**Locating a target mean nearest-neighbour distance for PdPtBiSb (P3m1) by scanning the shear strain between [11-20] and [0001]**

This work finds, by PBE calculations with VASP, the shear strain between [11-20] and [0001] for which the mean nearest-neighbour distance of PdPtBiSb (P3m1) equals 2.7859 Å to within 0.0010 Å. Runs are available at 0, +1.8, +3.6 and +5.4 % and at no intermediate values.

A first calculation at 0 % returns 2.7932 Å. Starting from the outermost setting produced a result that was too high. This leaves one side of the range, and +3.6 % is tried next, giving 2.7773 Å.

From a straight line through the two latest results, the target lies near +1.7 %. We use +1.8 %, the closest setting, and obtain 2.7863 Å. Since this matches the target of 2.7859 Å within the tolerance, no further runs are needed.